The aim is to find, among 8 crystals that contain zinc, one with a band gap of 1.410 eV to within 0.070 eV. Each candidate was calculated in turn with PW91 in VASP 6.6.1. The crystal structures had been relaxed beforehand with PBEsol.

Known values of the mean atomic mass for the candidates are as follows.

| candidate | structure | mean atomic mass (u) |
|---|---|---|
| Zn4SiS6 | Cc | 43.81 |
| NaZnSb | P4/nmm | 70.04 |
| ZnAl2Ga2Pt | R3m | 75.64 |
| ZnTe | zinc blende | 96.49 |
| ZnBeHg2 | P2_1 | 118.89 |
| MgZnO2 | P3m1 | 30.42 |
| Mg2Zn3CdO6 | R3 | 37.76 |
| ZnPt3 | Cu3Au type | 162.66 |

The choice is guided by earlier results for crystals that contain zinc: in these, a higher mean atomic mass usually comes with a smaller band gap. We began with ZnBeHg2, which gives 0.000 eV. Below the target, hence a lower mean atomic mass: Zn4SiS6, with 43.81 u, gives 1.711 eV. A straight line through the last two results puts the target at a mean atomic mass of about 57.02 u. Of those left, NaZnSb comes nearest (70.04 u), and it gives 0.000 eV. The closest result was 1.711 eV, obtained for Zn4SiS6. That is not close enough, as the results and the guiding rule indicate a mean atomic mass between 43.81 u and 70.04 u, and no candidate left untried lies in that range. The search therefore closes without a result.